### Picking from point defects in crystals that contain oxygen the crystal closest to a target change in volume per atom

Target: a change in volume per atom of 19.635 %, give or take 0.400 %. Candidates: 10 point defects in crystals that contain oxygen. Method: PBEsol in GPAW 26.7.0, one crystal per run.

The table lists the distance to the site's neighbours of every candidate, taken from earlier calculations.

```
candidate,crystal structure,defect,mean distance to neighbours (Å)
TiSi3O8,Immm,"N-doped, cell of 36 atoms",1.862
AlInCu2O4,C2/m,25% Cl,2.640
Zr3HfO8,Pmm2,"Nb-doped, cell of 24 atoms",2.000
ScAlO3,R3c,25% Pb,2.318
TiSiO4,F-43m,25% Ta,1.847
Ba2TaFeO6,P4/mmm,16.7% N,1.908
SiGeN2O,Cm,8.33% S,2.229
ZnCuO2,P3m1,25% Bi,2.225
SiGeO4,Pmmm,"Al-doped, cell of 36 atoms",1.869
Mg2Ti3O8,P6_3mc,"Ag-doped, cell of 26 atoms",2.115
```

The choice is guided by earlier results for point defects in crystals that contain oxygen, in which a larger distance to the site's neighbours mostly meant a larger change in volume per atom.

The first crystal calculated is Ag-doped Mg2Ti3O8. Result: 3.022 %. The value falls short. A larger distance to the site's neighbours should help, so ScAlO3 with 25% Pb, at 2.318 Å. It gives 10.745 %. A straight line through the last two results puts the target at a distance to the site's neighbours of about 2.552 Å. Of the candidates left, AlInCu2O4 with 25% Cl comes nearest, at 2.640 Å, and gives 19.397 %. That matches the target of 19.635 %, so this crystal is the one, found after three runs.